### Adjusting the number of layers to set the minimum direct gap of MgCdCl4 (C2/m)

The target is a minimum direct gap of 4.044 eV for MgCdCl4 (C2/m), with a tolerance of 0.010 eV. We vary the number of layers and calculate each setting with PBE+D3(BJ) in the unnamed code. Keep in mind that calculations can be run only at 1, 2, 3 and 5 layers, so the answer has to be one of these settings.

The first run, at 5 layers, gives 3.979 eV. Because the first run already sat at the end of the range and came out too low, every remaining setting lies on one side of it. We therefore continued with 2 layers and obtained 4.104 eV. Since the results at 2 layers and 5 layers bracket the target, the next run is at 3 layers, between the two. This gives 4.037 eV. That is close enough to the target of 4.044 eV, and the search stops after three runs.